**Density of Ni3PtSi4 (Pm) and the strain along [010] under uniaxial stress required for a given value**

The density of Ni3PtSi4 (Pm) is to be brought to 7.648 g/cm³, within 0.005 g/cm³, by adjusting the strain along [010] under uniaxial stress. Each run is a PBE calculation in the unnamed code. Calculations are available at the following settings only: -3, -1.5, 0, +1.5 and +3 %.

The first calculation, at 0 %, yields 7.698 g/cm³.

It is known that stretching a crystal usually lowers its density. With the current value too high, the appropriate next setting is therefore +3 %, giving 7.647 g/cm³.

The result meets the target within the tolerance, and the search stops here, after two runs.

Interpolated between the calculated points, a value of exactly 7.648 g/cm³ lies at about +2.94 %.